From a set of 12 crystals that contain germanium, a crystal with a Debye temperature of 500 K, within 10 K, is to be found by successive GFN1-xTB calculations with tblite.

The table below lists the previously known mean atomic mass of each candidate.

```
candidate	structure	mean atomic mass (u)
Si3Ge5Sn2	Imm2	68.48
Si2Ge3Sn	Cmc2_1	65.46
Si6GeSn5	Cm	69.56
Ge7C5	R3	47.37
Si3GeSn2	Imm2	65.72
Si6Ge5Sn	P31m	54.20
GeSn	Pmma	95.67
Si10GeSn5	P2	59.19
Ge5Sn2C	R3m	76.57
Ge3C	P-4m2	57.48
TiSi4GeN8	I-4	24.64
Ge5Sn3	P-43m	89.91
```

In previous results for crystals that contain germanium, the mean atomic mass and the Debye temperature tend to move in opposite directions, so a higher mean atomic mass is taken to indicate a lower Debye temperature when candidates are selected. The search begins with Si6GeSn5, for which a Debye temperature of 271 K is calculated. Since this result is too low, a crystal with a lower mean atomic mass is selected next: Ge7C5, with 47.37 u, which gives 498 K. This crystal is therefore the one sought, and the search was ended after two runs.